The strain along [110] under uniaxial stress required for a target mean nearest-neighbour distance of MnFeCoSn (F-43m)

The task is to find the strain along [110] under uniaxial stress at which MnFeCoSn (F-43m) has a mean nearest-neighbour distance of 2.5636 Å, within 0.0010 Å, using PET-OMat-S in UPET. Calculations are available only at the following settings: -2.25, -1.5, -0.75 and 0 %.

At −0.75 %, the first run yields 2.5730 Å. The value so far is too high. Since stretching a crystal usually moves its atoms apart, the next run uses −2.25 %, which gives 2.5557 Å. Drawing a straight line through the last two results puts the target near −1.57 %. At −1.5 %, the nearest setting, the value is 2.5642 Å. The result meets the target of 2.5636 Å within the tolerance, so no further run is needed. The search took three runs.